# Matching a required formation energy among crystals that contain molybdenum

One at a time, candidates from 10 crystals that contain molybdenum are calculated with PET-OMAD-S in UPET 0.3.1 until one shows a formation energy of -0.169 eV/atom, within 0.040 eV/atom. From earlier calculations, the mean nearest-neighbour distances of the candidates are as follows.

```
candidate  structure  mean nearest-neighbour distance (Å)
VMoN2         P4/mmm                               2.0951
TiMoN2           R3m                               1.9350
Ti4Mo3N7        C2/m                               2.0811
TiRuMo2CN       Pmm2                               2.0539
NbAl10Mo         R-3                               2.7206
WMo             Cmme                               2.7157
Nb3Al2Mo3        R32                               2.5825
AlWMo2      P4_2/mmc                               2.5294
ZrMoN2          R-3m                               2.2001
TiMoCN          P3m1                               2.1421
```

Since earlier results for crystals that contain molybdenum mostly pair a larger mean nearest-neighbour distance with a higher formation energy, the candidates are chosen accordingly. The search starts with VMoN2, which gives -0.686 eV/atom. This is too low, so a crystal with a larger mean nearest-neighbour distance comes next: AlWMo2, with a mean nearest-neighbour distance of 2.5294 Å. It gives -0.172 eV/atom. This crystal meets the target, and the search ends after two runs.